The volume per atom of 14 crystals of space group R3m is calculated one by one with PBE in the unnamed plane-wave code until one comes to 24.790 Å³ within 0.600 Å³. The candidates and their mean atomic masses, known in advance:

\begin{tabular}{lr}
\hline
candidate & mean atomic mass (u) \\
\hline
Ga2In2SbP3 & 73.0 \\
In4CdAs4O & 88.7 \\
TiCoPd3Si10 & 47.1 \\
Al2Ga2Sb3As & 79.2 \\
Si5C3 & 22.1 \\
In2CO & 64.4 \\
YSc2InN4 & 43.7 \\
Ag2HN & 57.7 \\
YSc2GaN4 & 38.1 \\
Sn4SeS7 & 64.9 \\
ZnHgSe2 & 106.0 \\
ZnCdSe2 & 83.9 \\
FeNiRu2Si8 & 45.1 \\
Si3Ge & 39.2 \\
\hline
\end{tabular}

The candidates are crystals of space group R3m. Earlier results for crystals of space group R3m indicate that a higher mean atomic mass mostly comes with a larger volume per atom, and this guides which candidate is tried.

Starting with Si3Ge, the calculated volume per atom is 21.176 Å³. The next candidate, TiCoPd3Si10, has a higher mean atomic mass of 47.1 u and gives 15.649 Å³. Contrary to the rule of thumb, TiCoPd3Si10 moves the result away from the target, which shows that the mean atomic mass is not the only factor. The search continues. The next candidate, Al2Ga2Sb3As, has a higher mean atomic mass of 79.2 u and gives 28.541 Å³. By linear estimate from the last two results, the target lies near a mean atomic mass of 69.9 u. The closest remaining candidate, Ga2In2SbP3 at 73.0 u, gives 25.909 Å³. A linear estimate through the last two points gives a mean atomic mass of about 70.4 u, so Sn4SeS7, at 64.9 u, is next. It yields 24.923 Å³. The value lies within the tolerance, so this crystal is the answer to the search.